## Dependence of the density of Al2Ir (antifluorite) on strain along [111] under uniaxial stress

Calculations with SCAN in VASP 6.6.1 were used to establish at which strain along [111] under uniaxial stress the density of Al2Ir (antifluorite) comes to 8.28 g/cm³, with a tolerance of 0.01 g/cm³. Runs can be carried out at -2, -1, 0, +1 and +2 % and at no other settings.

Starting at 0 % gave 8.31 g/cm³. As the result is too high and stretching a crystal usually lowers its density, the search was moved accordingly. With +1 %, 8.28 g/cm³ was obtained. The target of 8.28 g/cm³ is thereby met within the tolerance, and the search was stopped.